Out of 13 crystals that contain indium, the goal is one with a minimum direct gap of 0.929 eV, within 0.100 eV. Candidates are calculated one after another with LDA in VASP. From earlier calculations we already know the mean nearest-neighbour distance of each candidate:

```
candidate	structure	mean nearest-neighbour distance (Å)
Al3InN4	Cmmm	2.054
ZnAlInS4	I-4	2.293
ScInO3	R3c	2.057
InAlSb2	P-4m2	2.696
Al2In3BN6	Cm	1.836
InSe	C2/m	2.652
NbInPb2O6	P4/mmm	2.135
GaInSe2	P-3m1	2.534
GaIn3Te2Se2	Cm	2.617
AlIn6P7	I-4m2	2.491
ZrHfIn4Si2O14	Cm	1.825
Y3InN4	Cmmm	2.364
GaIn2BiO6	R3	2.056
```

For crystals that contain indium, previous results suggest that the mean nearest-neighbour distance and the minimum direct gap tend to move in opposite directions. So a candidate with a larger mean nearest-neighbour distance is likely to have a smaller minimum direct gap.

The calculation for ScInO3, the first candidate, gives 2.972 eV. To bring the value down, the next candidate needs a larger mean nearest-neighbour distance. That is InSe, with 2.652 Å, which gives 0.968 eV. So this crystal is the one, found after two runs.